One candidate at a time, the electron affinity of 11 single layers is calculated with revPBE in GPAW until one lies within 0.100 eV of 3.951 eV. Relaxation of the crystal structures had been done beforehand with r2SCAN.

The table below lists the band gap for each candidate, taken from earlier calculations.

| candidate | band gap (eV) |
|---|---|
| Al3TeSeS | 1.9 |
| BiSbTe3 | 0.8 |
| TiSnS4 | 0.2 |
| BiSbSe3 | 0.7 |
| PbAsSe | 0.8 |
| ZrTiSn2S8 | 0.3 |
| In3TeSeS | 1.5 |
| GeAsSe | 2.0 |
| Ga3TeSeS | 1.8 |
| ZrSnS4 | 0.4 |
| Al4GaInTe3Se3 | 1.9 |

In earlier results for single layers, the electron affinity is mostly smaller where the band gap is larger. This is used to choose the next candidate.

Starting with PbAsSe, the calculation gives 4.801 eV.

Too high. Next comes In3TeSeS, whose band gap is larger, at 1.5 eV, and its result is 4.154 eV.

A straight line through the last two results puts the target at a band gap of about 1.7 eV. Of those left, Ga3TeSeS comes nearest (1.8 eV), and it gives 3.710 eV.

Based on the results so far and the selection rule, the crystal sought should have a band gap between 1.5 eV and 1.8 eV. None of the candidates not yet tried lies there, so the search closes after three runs without a match. The closest computed value belonged to In3TeSeS: 4.154 eV.